Which thickness of a film with (100) faces gives Si3GeC2 (I-4m2) a work function of 4.981 eV, within 0.030 eV? Runs with PBEsol in VASP are carried out until this is settled. Calculations can be carried out only at the following settings: 4.9, 6.5, 8.1 and 9.8 Å.

The first run, at 9.8 Å, gives 4.433 eV. An extreme setting was tried first. Its result falls short of the target, which leaves settings on one side only. Next: 8.1 Å, with 4.515 eV. The value moved toward the target without reaching it. Continuing in the same direction, 4.9 Å gives 4.962 eV. Since this is within the tolerance, the search is complete.